**Pressure and the change in volume per atom of V2AlC (P6_3/mmc)**

Using VASP 6.6.1 with LDA, runs for V2AlC (P6_3/mmc) at different values of pressure are made until the change in volume per atom comes within 0.20 % of -1.57 %. Of all possible settings, only 3, 6, 9 and 12 GPa can be used in a run.

First run at 12 GPa: -5.35 %. With the starting run at the edge of the range and its value too low, all remaining candidates lie on one side. Result for 6 GPa: -2.87 %. From the last two runs, a linear estimate gives roughly 2.9 GPa. The closest setting that can be run is 3 GPa, and it yields -1.49 %. 3 GPa gives -1.49 %, which meets the target of -1.57 %. That ends the search, after three runs.